The question was at which biaxial strain in the (010) plane the mean nearest-neighbour distance of TiSi2 (Fddd) reaches 2.490 Å, within 0.003 Å. It was answered by calculations with PBE in GPAW 26.7.0. No runs can be made at settings other than -2.4, -1.6, -0.8 and 0 %.

At 0 %, the first run gave 2.544 Å. It is known that stretching a crystal usually moves its atoms apart. With the current value too high, the search was therefore moved to -1.6 %, where 2.507 Å was found. The last two runs, joined by a straight line, reach the target at about -2.34 %. The run at -2.4 %, the nearest available setting, gave 2.489 Å. The search was finished after three runs: at -2.4 %, 2.489 Å was obtained, which meets the target of 2.490 Å.